Here the search is over 16 crystals of space group Cmmm for a maximum zone-centre phonon frequency without LO shift of 247 cm⁻¹, allowing 10 cm⁻¹. The calculations are done one at a time with PET-OMat-S in UPET.

Each candidate's mean atomic mass is known beforehand and shown below.

```
candidate	mean atomic mass (u)
Fe3Co2Ni	57.35
ZrSnS4	56.36
MnFe7	55.73
MgMnF4	25.87
Y3TiN4	46.33
TaV4FeO12	35.14
TiW	115.85
MnFe2Co	56.39
NaCoF4	26.32
CdCo6Cu2Si3	56.45
TiMo3	83.93
FeSiGe	52.19
TiW2MoSi8	61.35
HfTi2Si3	59.75
CoNi9Pt2	81.44
Cr5Ni	53.11
```

In crystals of space group Cmmm, the mean atomic mass and maximum zone-centre phonon frequency without LO shift have tended to move in opposite directions in earlier results: a higher mean atomic mass mostly means a lower maximum zone-centre phonon frequency without LO shift. That guides the search. Starting with CoNi9Pt2, the calculated maximum zone-centre phonon frequency without LO shift is 265 cm⁻¹. This is too high. Going to a higher mean atomic mass leads to TiMo3, at 83.93 u, which gives 245 cm⁻¹. So this is the one, and the search ends after two runs.